### Films that contain zinc with a specified ionisation energy

Among 11 films that contain zinc, a crystal is sought whose ionisation energy is 5.72 eV ± 0.08 eV. Candidates are calculated one by one with PBE in VASP.

The table lists the band gap of each candidate as obtained in earlier calculations.

| candidate | crystal structure | film | band gap (eV) |
|---|---|---|---|
| Zn3GeO4(11-20) | R3m | 5.1 Å | 1.38 |
| MgZn5O6(10-10) | P31m | 4.9 Å | 1.88 |
| Zn5TeSeS3(100) | Imm2 | 6.0 Å | 1.36 |
| Mg2ZnCdO4(110) | P4mm | 4.4 Å | 1.37 |
| ZnSe(110) | zinc blende | 16.2 Å | 1.53 |
| ZnGeAsP(11-20) | R3m | 8.0 Å | 0.26 |
| ZnO(110) | zinc blende | 11.5 Å | 1.07 |
| ZnBeTeS(11-20) | R3m | 3.9 Å | 3.12 |
| NaZnSb(100) | P4/nmm | 4.5 Å | 0.35 |
| MgZnO2(001) | I4_1/amd | 6.5 Å | 1.21 |
| La2ZnP2Te(11-20) | P-6m2 | 6.9 Å | 0.78 |

Earlier results for films that contain zinc show that those with a larger band gap mostly have a higher ionisation energy. This guides the choice of the next candidate.

NaZnSb(100) is calculated first. Its ionisation energy is 3.41 eV. The result falls short of the target. The next candidate has a larger band gap: MgZn5O6(10-10) (1.88 eV), giving 6.15 eV. A linear estimate gives about 1.64 eV for the band gap required. Among the candidates not yet calculated, ZnSe(110) is closest at 1.53 eV. Its result is 5.68 eV. ZnSe(110) meets the target with 5.68 eV.